This workflow searches for the biaxial strain in the (010) plane that brings the in-plane stress of NaCuH2S2 (Pccm) to 0.20 GPa (tolerance 0.04 GPa). Each run is an r2SCAN calculation in VASP 6.6.1. The permitted settings are fixed at -1, -0.5, +0.5 and +1 %, and no other values can be requested.

We start at -1 %, which gives -0.40 GPa. Because more stretching needs more tensile stress and the current value is too low, the workflow selects -0.5 % as the next setting. It returns -0.20 GPa.

A linear estimate from the last two results puts the target at roughly +0.50 %, so the next run is at +0.5 %. It gives 0.18 GPa. As this falls within the tolerance, the search is complete after three runs.